Which pressure gives the wanted density for Ti (bcc)

I want the pressure at which the density of Ti (bcc) reaches 4.654 g/cm³, within 0.009 g/cm³. I calculate it with GFN1-xTB in tblite 0.8.0. The available settings are 0, 1.5, 3 and 6 GPa, and nothing in between.

Starting point 3 GPa. Result: 4.563 g/cm³.

Current result: too low. Because pressure raises the density, the next setting is 6 GPa. It gives 4.651 g/cm³.

That is within the tolerance, so I stop here.